# A target effective electron mass among crystals that contain oxygen

We're looking through 12 crystals that contain oxygen for an effective electron mass of 0.825 mₑ, with a tolerance of 0.020 mₑ. The effective electron mass of each candidate is calculated with vdW-DF-cx in SIESTA as we go. For the structures, we used ones already relaxed with PBEsol, a separate method from the one used here. So we start from what earlier calculations give for the minimum direct gap of each candidate:

\begin{tabular}{lrr}
\hline
candidate & structure & minimum direct gap (eV) \\
\hline
LaLuSi2O7 & C2 & 4.725 \\
BaSn3Pb2O9 & P4/mmm & 1.354 \\
HfAl2SnO6 & R3 & 3.007 \\
ZrHf3O8 & I-42m & 4.390 \\
MnGa2O4 & spinel & 1.039 \\
AlInO3 & R3c & 2.437 \\
KBiO2 & P4mm & 1.187 \\
LaAlSi2O7 & C2 & 4.703 \\
Ba2SrHf3O9 & Pmm2 & 3.806 \\
AlInCu2O4 & C2/m & 1.182 \\
Ba2SnO4 & Pnma & 3.036 \\
SnC2O6 & C2 & 3.261 \\
\hline
\end{tabular}

Because earlier results for crystals that contain oxygen show a larger minimum direct gap mostly paired with a larger effective electron mass, the minimum direct gap guides which candidate to try.

1. The first candidate is KBiO2, and it gives 0.378 mₑ.
2. The result lies below the target. The next candidate therefore has a larger minimum direct gap, namely ZrHf3O8 at 4.390 eV, and gives 0.823 mₑ.

So this is the crystal we were looking for.